Finding the biaxial strain in the (110) plane that gives Ba2ZrTiO6 (Fm-3m) a target strain normal to the plane

At which biaxial strain in the (110) plane does the strain normal to the plane of Ba2ZrTiO6 (Fm-3m) reach -0.7 %, within 0.1 %? Calculations with LDA+U+SOC in the unnamed code answer this. We are restricted to runs at -1.6, -0.8, +0.8 and +1.6 %.

The first run, at +1.6 %, gives -1.1 %. The value so far is too low. Since a crystal that is stretched in a plane usually gets thinner across it, the next setting to try is +0.8 %, which gives -0.5 %. The settings +0.8 % and +1.6 % are neighbours, and the target of -0.7 % lies between their results, but neither result is within the tolerance. The closer of the two is +0.8 %, with -0.5 %. A straight line between the two results reaches the target at about +1.07 %.